Among 16 crystals of four elements, which one has a minimum direct gap of 5.6 eV, within 0.2 eV? Calculations with GLLB-SC in GPAW 26.7.0 check one candidate at a time. Relaxation of the structures was done earlier, with r2SCAN. The candidates and their known mean atomic mass are listed here.

```
candidate	mean atomic mass (u)
Ba2SrHf3O9 (P4/mmm)	69.4
Zn4TeSeS2 (P3m1)	66.5
AlInSbP (Pmm2)	73.6
AlGa2InAs4 (Amm2)	72.6
NbCu3Se3S (R3m)	69.1
ZrZnCu2Se4 (I-42m)	74.9
ZnCd3Te2Se2 (P3m1)	102.0
Cd2PbTe2Se (Imm2)	127.7
Zn2Cd2Se3S (Pm)	78.1
Sr3Hf2SnO9 (P4/mmm)	58.8
BaSrTi2O6 (I4mm)	41.7
AlGa2InP4 (P-42m)	50.6
ZnCd2HgTe4 (Pm)	125.1
Zr2NbAlO8 (I-4)	35.9
ZnCd2TeSe2 (P3m1)	96.0
ScAl2GaO6 (P-3m1)	26.5
```

We choose by mean atomic mass. For crystals of four elements, a higher mean atomic mass has mostly gone with a smaller minimum direct gap.

ScAl2GaO6 is calculated first. Its minimum direct gap is 5.9 eV. Too high. Next is Zr2NbAlO8, whose mean atomic mass is higher (35.9 u). The result is 5.6 eV. This crystal fits. The search stops here.